For Zn3CdSe3S (R3m), we look for the strain along [1-100] under uniaxial stress at which the volume per atom comes to 24.28 Å³, allowing 0.01 Å³ either way. We use SevenNet-l3i5 in SevenNet 0.13.0 for each calculation. The available settings are -2, -1, 0, +1 and +2 %, and runs can only be done at these values.

The first run, at +2 %, gives 24.39 Å³.

Our result is too high, so we need to move the setting. We know that stretching a crystal usually gives it more volume. That points us to +1 %, which gives 24.31 Å³.

The value moved towards the target but did not reach it, so we continue to 0 % and get 24.24 Å³.

Between 0 % and +1 % there are no other settings to try, and the target of 24.28 Å³ falls between their results. Neither result is within the tolerance, though. The best we have is +1 %, at 24.31 Å³. A straight-line estimate puts the target at about +0.6 %.